# Target band gap: candidates among crystals of space group Cmc2_1

Which of 13 crystals of space group Cmc2_1 has a band gap of 1.179 eV, within 0.200 eV? We calculate the band gap one candidate at a time with HSE06@PBE in GPAW. Before these calculations, all structures were relaxed with a different method, r2SCAN. For every candidate, the mean atomic mass is known beforehand and given below.

```
candidate   mean atomic mass (u)
Zn3SO2                     43.37
Cs2Te3                    129.72
RbKS3                      44.15
Cs2Se3                    100.55
Y3AlO6                     38.97
Pb3IF5                     93.72
Al2InN3                    35.13
Cs2S3                      72.40
Zn2CdSe3                   80.01
Ba2YInSe5                  97.03
MgZn2TeSe2                 73.43
SrZnF4                     38.17
Li2S3                      22.01
```

The choice is guided by earlier results for crystals of space group Cmc2_1: where the mean atomic mass is higher, the band gap is mostly smaller.

We begin with Ba2YInSe5, which gives 2.005 eV. Too high. The next choice is Cs2Se3, whose mean atomic mass of 100.55 u is higher, and its result is 1.601 eV. Since the value is above the target, we turn to Cs2Te3, with a higher mean atomic mass of 129.72 u. It returns 1.089 eV. With this, the crystal that was looked for is found.